## Finding a crystal with a chosen elastic constant C11 among crystals of space group P-43m

MACE-MPA-0 calculations in MACE, one candidate at a time, are used to find which of 11 crystals of space group P-43m has an elastic constant C11 of 149 GPa to within 7 GPa. From earlier calculations, the volume per atom of each candidate is known:

| candidate | volume per atom (Å³) |
|---|---|
| Cu3SbS4 | 19.943 |
| In7Au4Sn | 25.109 |
| Si7Sn | 22.219 |
| Na3CuCl4 | 27.776 |
| Na3CuI4 | 41.000 |
| Na3CuBr4 | 32.672 |
| V4Ni4Si3Pb | 14.776 |
| Ga3BAs4 | 21.110 |
| Zr4CoIr3Sb4 | 20.593 |
| InB3P4 | 14.789 |
| Na3LiI4 | 42.764 |

Earlier results for crystals of space group P-43m show that those with a larger volume per atom mostly have a lower elastic constant C11. This guides the choice of the next candidate.

1. Starting with Na3CuCl4: 26 GPa.
2. The result is too low. Moving to a smaller volume per atom, V4Ni4Si3Pb at 14.776 Å³ gives 205 GPa.
3. From the last two results on a straight line, the target lies at about 18.843 Å³ in volume per atom. The run on Cu3SbS4 (19.943 Å³) gives 79 GPa.
4. A straight line through the last two results puts the target at a volume per atom of about 17.072 Å³. Nearest remaining: InB3P4 (14.789 Å³), which gives 151 GPa.

This crystal is the one that was looked for, and the search ends.